Which pressure brings the lattice parameter a of TaVSe5 (Pm) to 6.112 Å within 0.001 Å? PBE+D3(BJ) runs in VASP 6.6.1 decide it. Choice of setting is restricted to 0, 1.5, 3 and 6 GPa.

At 0 GPa the result is 6.317 Å. Because pressure usually shortens the lattice parameters and the current value is too high, 1.5 GPa is tried next. It gives 6.211 Å. By a linear estimate the target lies at about 2.9 GPa. Next run at 3 GPa, the nearest setting: 6.115 Å. Not yet there, so further on to 6 GPa: 6.110 Å. No match. The target of 6.112 Å sits between the results for the adjacent settings 3 GPa and 6 GPa, both outside tolerance. 6 GPa is closest with 6.110 Å. A straight line between the two results meets the target at roughly 4.8 GPa.